This entry follows a search among 12 crystals of space group C2/m that contain oxygen for a band gap of 3.770 eV, to within 0.200 eV. Each candidate was calculated in turn with LDA (VWN) in FLEUR. Structures were relaxed with PBEsol first, and the properties were then calculated on those fixed structures with a different method. We already know the mean atomic mass for all candidates, as shown below.

```
candidate  mean atomic mass (u)
SiSn3O8                      43
NaCuO2                       30
Al2O3                        20
La4AlCuO8                    55
ZrHf2TiO8                    52
ZrHf2SnO8                    58
HfNb3O8                      49
Ti3GeO8                      29
Si3GeO8                      24
La4Y2O9                      58
SiPb3O8                      65
HfW3O8                       72
```

For crystals of space group C2/m that contain oxygen, previous calculations suggest a simple rule: where the mean atomic mass is higher, the band gap is mostly smaller. The next candidate is picked accordingly.

1. Starting with HfW3O8, the calculated band gap is 0.000 eV.
2. The value falls short, which points to a crystal with a lower mean atomic mass. Next is NaCuO2 (30 u), giving 0.390 eV.
3. The result lies below the target. We therefore moved to a lower mean atomic mass and tried Al2O3 (20 u), which gives 4.566 eV.
4. A linear estimate from the last two results points to a mean atomic mass near 22 u. The closest remaining candidate is Si3GeO8, at 24 u, which yields 3.818 eV.

This crystal meets the target of 3.770 eV and is the one we wanted. The search took four runs.